**Finding the right electron affinity among films that contain magnesium**

The task is to find, among 11 films that contain magnesium, one with an electron affinity of 3.49 eV, give or take 0.07 eV. Candidates are calculated one by one with r2SCAN in the unnamed code. Before any of these values were calculated, the structures were relaxed using PBEsol.

The band gap of every candidate is known from earlier calculations and is listed here.

```json
[
  {"candidate": "MgGaInO4(11-20)", "crystal structure": "R3m", "film": "6.7 Å", "band gap (eV)": 2.361},
  {"candidate": "MgZn2CdS4(11-20)", "crystal structure": "P3m1", "film": "3.9 Å", "band gap (eV)": 3.371},
  {"candidate": "Mg5Se2S3(010)", "crystal structure": "Cm", "film": "8.2 Å", "band gap (eV)": 3.630},
  {"candidate": "MgSnAs2(11-20)", "crystal structure": "R3m", "film": "6.4 Å", "band gap (eV)": 0.159},
  {"candidate": "MgZn4O5(100)", "crystal structure": "I-4", "film": "3.6 Å", "band gap (eV)": 1.821},
  {"candidate": "Mg3ZnO4(11-20)", "crystal structure": "R-3m", "film": "6.0 Å", "band gap (eV)": 2.007},
  {"candidate": "Mg9Zn4Sn2O15(100)", "crystal structure": "–", "film": "13 Å, Sn at the surface", "band gap (eV)": 0.943},
  {"candidate": "Mg2Zn3S5(11-20)", "crystal structure": "R3m", "film": "5.8 Å", "band gap (eV)": 3.388},
  {"candidate": "MgZnO2(11-20)", "crystal structure": "P3m1", "film": "6.5 Å", "band gap (eV)": 2.568},
  {"candidate": "MgZn4Se4S(11-20)", "crystal structure": "R3m", "film": "8.0 Å", "band gap (eV)": 2.708},
  {"candidate": "MgO(10-10)", "crystal structure": "–", "film": "12 Å, Mg at the surface", "band gap (eV)": 3.725}
]
```

Previous results for films that contain magnesium suggest a useful rule: where the band gap is larger, the electron affinity is mostly smaller. The search makes use of this. For MgO(10-10), the first crystal calculated, the electron affinity is 1.76 eV. Since the value is below the target, a crystal with a smaller band gap comes next. MgZn4O5(100), whose band gap is 1.821 eV, yields 4.74 eV. A straight line through the last two points suggests a band gap near 2.620 eV. Of those left, MgZnO2(11-20) (2.568 eV) comes closest, and yields 3.29 eV. A linear estimate from the two latest results places the target at about 2.465 eV in band gap. MgGaInO4(11-20), at 2.361 eV, is the closest remaining candidate, giving 3.98 eV. That brings the search to a close, empty-handed. Both the rule used to pick candidates and the results in hand indicate that the crystal sought would have a band gap in the range from 2.361 eV to 2.568 eV. There is, though, no candidate yet to be tried within that range. Across all four runs, the nearest figure was 3.29 eV, for MgZnO2(11-20).